The aim is the pressure at which FeNiPd2 (P2/m) has a volume per atom of 12.37 Å³ (tolerance 0.03 Å³). Runs were done with PBEsol in GPAW 26.7.0. There are no runs outside 0, 4, 8 and 12 GPa, so intermediate settings cannot be checked.

Starting at 0 GPa gives 13.05 Å³. The value so far is too high. Since pressure lowers the volume per atom, the next setting to try is 4 GPa, which gives 12.81 Å³. Fitting a line through the last two results puts the target near 11.3 GPa. I ran the nearest setting, 12 GPa: 12.39 Å³. This meets the target within the tolerance. Total: three runs.